# Screening crystals of space group I4_1/amd for a specified formation energy

Among 11 crystals of space group I4_1/amd, a formation energy of -0.38 eV/atom, within 0.09 eV/atom, is sought. Each candidate is calculated in turn with PBE in VASP.

Known mean atomic mass of the candidates:

| candidate | mean atomic mass (u) |
|---|---|
| TlReS4 | 86 |
| TbCo9Si2 | 62 |
| DyCo8NiSi2 | 62 |
| SnSiO4 | 35 |
| ZrO2 | 41 |
| NdCo9Ge2 | 68 |
| NaBiO2 | 66 |
| HoNi9Si2 | 62 |
| YAsO4 | 38 |
| ErFe9Ge2 | 68 |
| W2P | 133 |

For crystals of space group I4_1/amd, earlier results link a higher mean atomic mass to a higher formation energy in most cases. The choice follows this rule. TlReS4 is calculated first and gives -0.21 eV/atom. The value lies above the target, so ErFe9Ge2 is chosen for its lower mean atomic mass, 68 u. It yields -0.12 eV/atom. Against the rule of thumb, ErFe9Ge2 moved the result away from the target. The mean atomic mass does not decide alone. Since the value exceeds the target, the search moves to TbCo9Si2, whose mean atomic mass of 62 u is lower. Its result is -0.32 eV/atom. The result is within the tolerance. This crystal is the one sought, found after three runs.